Target: a mean nearest-neighbour distance of 2.46 Å, within 0.03 Å. Candidates: 10 crystals of four elements. Method: MS2 in VASP 6.6.1, one candidate per run. The table below gives the mean atomic mass for each candidate.

| candidate | mean atomic mass (u) |
|---|---|
| TaW2MoP4 (Amm2) | 96.06 |
| Cd4Te2SeS (P3m1) | 101.98 |
| CoNi2WSi8 (P2/m) | 48.74 |
| Ba2TiSnO6 (P4/mmm) | 53.72 |
| Sr2HfSnO6 (C2/m) | 56.84 |
| MgHgTeSe (Pmm2) | 107.87 |
| Mg3CdSeS3 (Amm2) | 45.06 |
| Sc2AlBiO6 (R3) | 42.19 |
| TiTaNbCo9 (P4mm) | 71.01 |
| NbAlPb2O6 (Pmm2) | 63.03 |

For crystals of four elements, earlier results indicate that a higher mean atomic mass mostly goes with a larger mean nearest-neighbour distance. The next candidate is chosen on this basis.

Starting with NbAlPb2O6, the result is 2.02 Å. Too low. Moving to a higher mean atomic mass, the next run is MgHgTeSe (mean atomic mass 107.87 u), with a result of 2.67 Å. A linear estimate from the last two results gives a mean atomic mass of roughly 93.38 u. The closest remaining candidate is TaW2MoP4 (96.06 u), with a result of 2.46 Å. This crystal is the one sought, and the search ends.